# Finding the pressure that gives CaTe (rock salt) the band gap we want

We run VASP with G0W0@PBE on CaTe (rock salt) and change the pressure until the band gap lands on 2.607 eV, within 0.007 eV. The geometry comes from another method: we relax each crystal structure with PBEsol before computing anything else. The runs are limited to 0, 0.5, 1 and 1.5 GPa, and nothing in between.

Our first try is at 0 GPa, and it comes out at 2.750 eV. Starting at an end of the range, we get a value that is too high. That leaves one direction to search in. 0.5 GPa comes next and gives 2.701 eV. A straight line through our last two results says about 1.46 GPa. We pick 1.5 GPa, the setting nearest to it, and get 2.606 eV. We are within the tolerance now, so we can stop. In total it takes three runs.